Searching crystals with the wurtzite structure for a crystal with a given basal-plane lattice thermal conductivity at 300 K

We search 13 crystals with the wurtzite structure for one with a basal-plane lattice thermal conductivity at 300 K of 458.0 W/(m K), within 30.0 W/(m K), and calculate the basal-plane lattice thermal conductivity at 300 K with PBEsol in Quantum ESPRESSO for one candidate at a time.

The following table collects the Debye temperature of the candidates from earlier calculations.

| candidate | elastic Debye temperature (K) |
|---|---|
| ZnSe | 270.0 |
| CdTe | 157.8 |
| MgO | 558.2 |
| GaAs | 330.1 |
| MgTe | 178.7 |
| BeO | 1237.1 |
| ZnTe | 222.3 |
| BAs | 682.1 |
| BN | 1903.9 |
| AlP | 526.5 |
| AlAs | 375.4 |
| SiC | 1139.0 |
| BP | 1066.5 |

The choice follows a trend from earlier results for crystals with the wurtzite structure: where the Debye temperature is higher, the basal-plane lattice thermal conductivity at 300 K is mostly higher.

Our first calculation, for AlAs, yields a basal-plane lattice thermal conductivity at 300 K of 60.8 W/(m K).

To bring the value up, we take BP, a crystal with a higher Debye temperature of 1066.5 K. The result is 465.1 W/(m K).

The result identifies this crystal as the one sought, which completes the search.